**Adjustment of biaxial strain in the (001) plane to meet a maximum zone-centre phonon frequency without LO shift specification for ZrN (rock salt)**

The task is to locate the biaxial strain in the (001) plane at which ZrN (rock salt) reaches a maximum zone-centre phonon frequency without LO shift of 516.2 cm⁻¹, with a tolerance of 0.8 cm⁻¹. Calculations were done with PBEsol in the unnamed code. Only the following settings can be checked: 0, +0.8, +1.6 and +2.4 %.

The first run, at 0 %, gives 500.6 cm⁻¹. Too low at the extreme setting means every candidate left lies on one side of it. The next run uses +1.6 % and returns 511.9 cm⁻¹. A straight line through the last two runs reaches the target at about +2.21 %. The nearest available setting is +2.4 %, which gives 516.2 cm⁻¹. The result meets the target (516.2 cm⁻¹) within tolerance. Search complete.

Below is the complete list of runs, kept in the order they were performed.

| strain (%) | max. phonon at Γ, no LO shift (cm⁻¹) |
|---|---|
| 0 | 500.6 |
| 1.6 | 511.9 |
| 2.4 | 516.2 |